Matching a wanted density for MnCu2Sn (Cmcm) by adjusting the biaxial strain in the (100) plane

The task is to find the biaxial strain in the (100) plane that puts the density of MnCu2Sn (Cmcm) at 8.39 g/cm³, with a tolerance of 0.01 g/cm³. We calculate with r2SCAN, using VASP 6.6.1. The available settings are -2.25, -1.5, -0.75 and 0 %. There are no runs at any other setting.

The first run is at 0 % and gives 8.32 g/cm³. Current value: too low. The physics says that stretching a crystal usually lowers its density, so the next setting is -1.5 %, and it yields 8.45 g/cm³.

Draw a straight line through the last two points: it hits the target near -0.81 %. We take -0.75 %, the closest setting, and get 8.38 g/cm³. That is close enough to 8.39 g/cm³, within the tolerance, so the search ends after three runs.